Search for a target elastic constant C33 among crystals that contain lanthanum

Which of 15 crystals that contain lanthanum comes to an elastic constant C33 of 323.8 GPa, within 10.0 GPa, was determined through successive PBEsol calculations in the unnamed plane-wave code, one candidate per run. For each candidate, the mean nearest-neighbour distance had already been calculated. These values are as follows.

| candidate | structure | mean nearest-neighbour distance (Å) |
|---|---|---|
| CaLa2MnO6 | R-3 | 2.026 |
| LaScFeBiO6 | R3 | 2.071 |
| LaAlGa | P-6m2 | 2.779 |
| LaCdGe | P6_3mc | 2.844 |
| La2Sb | I4/mmm | 3.276 |
| La2HSeSF | P-6m2 | 2.595 |
| LaSc2S4Br | P4/mmm | 2.557 |
| LaZrN2 | R-3m | 2.358 |
| NaLaTi2O6 | P4/mmm | 2.075 |
| LiLaGe | P6_3mc | 2.801 |
| La2CuAg | P4/mmm | 3.130 |
| LaCrPO | P4/nmm | 2.328 |
| La2ZnSiO6 | R-3 | 1.951 |
| LaScPb | I4/mmm | 3.173 |
| KLaZrO4 | P4/nmm | 2.162 |

In earlier results for crystals that contain lanthanum, the elastic constant C33 mostly falls as the mean nearest-neighbour distance rises, and this relation guided which candidate came next.

Starting with KLaZrO4, the calculation gives an elastic constant C33 of 125.9 GPa. As the value is below the target, La2ZnSiO6 is chosen next for its smaller mean nearest-neighbour distance of 1.951 Å, and it gives 327.6 GPa. This crystal is therefore the one that was sought, and the search ended there.